For Si3Ge (P2_1/m), the minimum optical phonon frequency depends on the pressure. The search seeks a minimum optical phonon frequency of 63.8 cm⁻¹, within 0.7 cm⁻¹. The calculations use GPAW with PBE. Runs can be made at 0, 1.5, 3 and 4.5 GPa only.

A first calculation at 0 GPa yields 68.1 cm⁻¹. A result that is too high at an extreme setting leaves settings on one side only. The search therefore continued with 1.5 GPa. This run gave 64.2 cm⁻¹. The result lies within the tolerance. No further runs were needed.